A crystal with a chosen maximum zone-centre phonon frequency without LO shift among crystals that contain strontium

The question is which of 10 crystals that contain strontium has a maximum zone-centre phonon frequency without LO shift of 772.3 cm⁻¹, to within 30.0 cm⁻¹. We answer it with PBEsol calculations in the unnamed code, one candidate at a time. The table below lists the volume per atom of each candidate from earlier calculations.

| candidate | structure | volume per atom (Å³) |
|---|---|---|
| SrCaAsI | Pmm2 | 43.09 |
| Ba2SrCaAg4Bi4 | C2/m | 29.44 |
| SrHfP2 | R-3m | 21.86 |
| SrCaSb | I4/mmm | 33.33 |
| Sr2Zn3As2O2 | I4/mmm | 17.09 |
| Ba2SrTi3O9 | Pm | 12.38 |
| SrRu2O6 | P-31m | 13.42 |
| SrHfC4 | C2/m | 13.41 |
| Sr2ZrTiO6 | Fm-3m | 12.87 |
| SrYbMg4Sb4 | P2/m | 28.35 |

In earlier results for crystals that contain strontium, the maximum zone-centre phonon frequency without LO shift is mostly lower where the volume per atom is larger. This guides which candidate we examine next. Starting with Ba2SrCaAg4Bi4, we find a maximum zone-centre phonon frequency without LO shift of 157.4 cm⁻¹. The value falls short of the target, and we choose SrRu2O6, whose volume per atom is smaller at 13.42 Å³. It gives 652.2 cm⁻¹. Being below the target, this points to a crystal with a smaller volume per atom, and Ba2SrTi3O9, at 12.38 Å³, yields 768.1 cm⁻¹. This crystal is the one sought, and the search ends.